Out of 14 crystals of space group P4mm, one with a maximum zone-centre phonon frequency without LO shift of 321.7 cm⁻¹ is sought, within 20.0 cm⁻¹. Each candidate is calculated in turn with SevenNet-0+D3(BJ) in SevenNet 0.13.0. The candidates and their known mean atomic masses are as follows.

| candidate | mean atomic mass (u) |
|---|---|
| MgPbO2 | 66 |
| PrBiS2Cl2 | 81 |
| LiNbSb2O6 | 44 |
| SrTaNO2 | 63 |
| ZrPbI2O2 | 97 |
| MgSn5O6 | 59 |
| PrBiSe2Cl2 | 96 |
| BaCaTi2O6 | 37 |
| BaZrI2O2 | 86 |
| LaBiI2O2 | 106 |
| KNbSb2O6 | 47 |
| BaTaNO2 | 73 |
| CaZrI2O2 | 70 |
| BaTiO3 | 47 |

Earlier results for crystals of space group P4mm show that those with a higher mean atomic mass mostly have a lower maximum zone-centre phonon frequency without LO shift. This guides the choice of the next candidate.

The first calculation, for BaTiO3, gives 548.3 cm⁻¹. Since the value is too high, PrBiS2Cl2 is chosen next for its higher mean atomic mass, 81 u. It gives 310.1 cm⁻¹. This crystal is the one that was looked for, and the search ends after two runs.